**Search over biaxial strain in the (001) plane for a set mean nearest-neighbour distance of Hf2Nb2Mo2C5 (Cm)**

The question is which biaxial strain in the (001) plane brings the mean nearest-neighbour distance of Hf2Nb2Mo2C5 (Cm) to 2.1181 Å, within 0.0005 Å. Calculations with PBEsol in VASP 6.6.1 answer it. The set of possible settings is limited to -1.6, -0.8, 0, +0.8 and +1.6 %.

First setting: 0 %. Result: 2.1168 Å. The value so far is too low. It is known that stretching a crystal usually moves its atoms apart. This points to +1.6 %. The run there gave 2.1210 Å. A straight line through the last two runs reaches the target near +0.50 %. The nearest available setting is +0.8 %. It gives 2.1191 Å. The search ends without a match. The target of 2.1181 Å lies between the results for 0 % and +0.8 %. Both results fall outside the tolerance. +0.8 % comes closest, with 2.1191 Å. Linear interpolation puts the target at about +0.45 %.

Below is the full list of runs, from first to last.

| strain (%) | mean nearest-neighbour distance (Å) |
|---|---|
| 0 | 2.1168 |
| 1.6 | 2.1210 |
| 0.8 | 2.1191 |